Finding the pressure that gives La2O3 (P-3m1) a chosen volume per atom

We want the volume per atom of La2O3 (P-3m1) to come to 15.6 Å³, within 0.1 Å³, and ask which pressure achieves this. The answer comes from PET-MAD-S 1.6 calculations in UPET 0.3.1. We can carry out runs at 0, 2.5, 5, 7.5 and 10 GPa and at no other settings.

Starting at 0 GPa, we find 16.3 Å³. So far the value is too high. Physics gives a clear hint here: pressure lowers the volume per atom. Following that hint, we move to 5 GPa and obtain 15.6 Å³. We have our answer: 5 GPa, giving 15.6 Å³. It took two runs to get there.